### The biaxial strain in the (001) plane at which Mg3ZnO4 (Cmmm) reaches a target minimum direct gap

I looked for the biaxial strain in the (001) plane at which the minimum direct gap of Mg3ZnO4 (Cmmm) reaches 3.321 eV, within 0.020 eV, by calculating it with PBE in the unnamed code. Only -1.2, 0, +1.2 and +2.4 % can be used as settings.

A first run at +2.4 % results in 2.934 eV.

The value from the first run, taken at an end of the range, was too low. The settings left to try all lie on the same side of it. Of these, +1.2 % is next, with a result of 3.102 eV.

A straight line through the last two runs reaches the target at about -0.4 %. The nearest available setting is 0 %, which gives 3.212 eV.

A linear estimate from the last two points gives about -1.2 %, so I chose the nearest available setting, -1.2 %. This yields 3.316 eV.

This is within the tolerance of the target, so I stopped the search here.